The task is to find, among 9 crystals of space group I4mm, one with a degree of spin polarisation near the Fermi level within 2.00 % of 25.33 %. Each candidate requires a separate LDA calculation in SIESTA 5.4.2. Crystal structures were relaxed beforehand with PBEsol. Known mean atomic mass of the candidates:

```
candidate  mean atomic mass (u)
BaHfFeO4                     62
ZrTi3CrN5                    36
CaCo2AsP                     53
HfVRuN3                      62
FeCoNi                       58
Fe4Ni3                       57
Fe3CoPd3                     78
HfCrRuN3                     62
HfTiCrN3                     53
```

In earlier results for crystals of space group I4mm, the degree of spin polarisation near the Fermi level mostly rises with the mean atomic mass: a higher mean atomic mass goes with a higher degree of spin polarisation near the Fermi level. The candidates are chosen accordingly.

Run 1: Fe4Ni3, 16.77 %.

Since the value lies below the target, BaHfFeO4 is chosen for its higher mean atomic mass of 62 u. It yields 69.39 %.

A linear estimate gives about 58 u for the mean atomic mass required. Among the candidates not yet calculated, FeCoNi is closest at 58 u. Its result is 62.21 %.

No untried candidate has a mean atomic mass in the interval from 57 u to 58 u, which is where the results and the search rule put the wanted crystal. The search therefore stops here, after three runs. Of the crystals computed, Fe4Ni3 came closest, with 16.77 %.